Finding the biaxial strain in the (0001) plane at which the volume per atom of VMo3N4 (P-3m1) is 9.97 Å³, within 0.02 Å³, took several r2SCAN calculations in VASP 6.6.1, which I describe below. Runs are possible only at -1, 0, +1 and +2 %, so that is the set of settings to choose from.

At +1 %, the first calculation came out at 9.84 Å³. The value so far was too low, and since stretching a crystal usually gives it more volume, the next setting had to lie on the side that corrects this. I chose +2 %, which gave 9.98 Å³. This run, at +2 %, gave 9.98 Å³, which is close enough to 9.97 Å³, and so two runs were enough. An interpolation between the runs puts exactly 9.97 Å³ at around +1.93 %.